We determine the biaxial strain in the (100) plane at which TaReSi (Ima2) has a volume per atom of 14.80 Å³. The tolerance is 0.01 Å³. Calculations use PET-MAD-S 1.6 as implemented in UPET. Calculations are available only at 0, +0.5, +1 and +1.5 %.

The initial setting is +1 %. It yields 14.93 Å³. The current result is too high. It is known that stretching a crystal usually gives it more volume. This points to 0 %, which yields 14.80 Å³. The search is complete after two runs, as this result lies within the tolerance.